# RuSi (CsCl type): setting the surface energy by thickness of a film with (110) faces

The question is which thickness of a film with (110) faces brings the surface energy of RuSi (CsCl type) to 1.95 J/m², within 0.01 J/m². Calculations with PBEsol in Quantum ESPRESSO answer it. Runs are possible only at 4.1, 6.2, 8.2 and 10.3 Å.

Starting at 6.2 Å yields 1.99 J/m². That is too high. The direction is not yet clear, so a second run follows at 10.3 Å. It gives 1.92 J/m². One result is above the target, the other below: at 6.2 Å and 10.3 Å. The next run, at 8.2 Å, lies between them. It yields 1.95 J/m². This matches the target within the tolerance. The search ends here.

The runs are collected below. They are listed in the order they were carried out.

```
thickness (Å)  surface energy (J/m²)
6.2                             1.99
10.3                            1.92
8.2                             1.95
```